For Si4SnC5 (P3m1), the biaxial strain in the (0001) plane is changed until the minimum direct gap is 2.41 eV, within 0.01 eV. All runs are done with PBEsol in GPAW. Only the values -0.75, 0, +0.75 and +1.5 % can be sampled in the calculations.

At 0 %, the first run gives 2.36 eV. Too low so far. To find the direction, a second run is made at +1.5 %, giving 2.41 eV. The result is within the tolerance, so the search stops. In total we made two runs.